We want the biaxial strain in the (11-20) plane at which Sn2SeS (R-3m) has a mean nearest-neighbour distance of 2.8728 Å, within 0.0020 Å. The calculations for this are done with PBEsol in VASP 6.6.1. Only the settings -1.5, -1, -0.5 and 0 % can be used for the runs, so we have to pick from this list.

Our first run is at 0 %. It gives 2.9036 Å. The value so far is too high. Since stretching a crystal usually moves its atoms apart, the next run uses -0.5 %, and it gives 2.8882 Å. If we draw a straight line through the last two results, it hits the target at about -1.00 %. We run the nearest available setting, -1 %, and get 2.8731 Å. This result is within the tolerance, and we are done after three runs.